We want the thickness of a film with (10-10) faces at which the electron affinity of HgS (wurtzite) comes to 4.42 eV, give or take 0.04 eV, and we are finding it with r2SCAN+D4 in VASP 6.6.1. For the geometry, we relied on structures relaxed earlier with r2SCAN. We can carry out the calculations at 3.6, 7.2, 10.8 and 14.4 Å, and at no other settings.

First up is the run at 10.8 Å, which gives 5.04 eV.

Since the value is too high and one run can't show the direction, we checked 7.2 Å as well, which gives 4.83 eV.

Right direction, not far enough yet. Going on to 3.6 Å, we get 4.42 eV.

That is within the tolerance, so the search ends here after three runs.

All runs from this round are collected below, oldest first.

```
thickness (Å),electron affinity (eV)
10.8,5.04
7.2,4.83
3.6,4.42
```